We now ask which of 13 crystals that contain antimony has a Debye temperature of 668.47 K, within 9.00 K. The Debye temperature is calculated with PBE in Quantum ESPRESSO, one candidate at a time.

We already know the mean atomic mass of each crystal, and the table gives these values.

```
candidate              mean atomic mass (u)
CuPtSb (half-Heusler)                   127
GaSb (wurtzite)                          96
Al2Ga2Sb2AsP (Pm)                        68
Y2BiSb (P4/mmm)                         127
TaFeSb (half-Heusler)                   120
Ta3Sb (Pm-3n)                           166
Na2NbSbO6 (Fm-3m)                        36
GaAlSb2 (P-4m2)                          85
AlGa2Sb3 (P3m1)                          89
Al2SbP (P-4m2)                           52
SrCa2SbN (P4/mmm)                        61
Al3SbAsP (P3m1)                          51
BSb (zinc blende)                        66
```

The choice is guided by what earlier results show for crystals that contain antimony. Within this group, a higher mean atomic mass mostly comes with a lower Debye temperature.

The first candidate is GaSb, and its Debye temperature comes out as 242.31 K. This is too low, so we turn to a crystal with a lower mean atomic mass: Al3SbAsP, whose mean atomic mass is 51 u. It gives 371.67 K. The result is below the target. We therefore choose a candidate with a lower mean atomic mass, namely Na2NbSbO6 at 36 u, and obtain 665.45 K. This crystal is the one we were looking for, so the search ends here.